Among 11 crystals that contain cadmium, I searched for the one whose formation energy is −0.950 eV/atom, with a tolerance of 0.040 eV/atom. I calculated the formation energy for each candidate in turn using rVV10 in the unnamed plane-wave code. Before calculating anything, I listed the known mean atomic mass of every candidate.

| candidate | mean atomic mass (u) |
|---|---|
| ZnCd3O4 (I4mm) | 58 |
| Cd3SnTe2Se2 (Pm) | 109 |
| CdSn5O6 (Pm) | 67 |
| Cd3NiO4 (I4mm) | 57 |
| CdPSe3 (R-3) | 76 |
| Cd4Te2SeS (Pmm2) | 102 |
| CdAuSb3 (I4mm) | 135 |
| CdSnTeSe (Pm) | 109 |
| CdGeSe2 (P-6m2) | 86 |
| Cd3Sn5O8 (P4mm) | 66 |
| SrCdPF (P4/nmm) | 63 |

For crystals that contain cadmium, earlier results suggest that the formation energy is mostly higher when the mean atomic mass is higher. I used this rule to pick candidates.

I started with CdSnTeSe, which gave −0.364 eV/atom. Since the result was above the target, I moved to a lower mean atomic mass and tried CdGeSe2 (86 u), which gave −0.175 eV/atom. The result of CdGeSe2 went against the trend I had assumed, which means the mean atomic mass does not explain everything. I continued with the remaining candidates. Because the result was too high, I looked for a lower mean atomic mass and chose Cd3NiO4 at 57 u. I got −0.935 eV/atom. That meets the target of −0.950 eV/atom within the tolerance, so this is the crystal I wanted, found after three runs.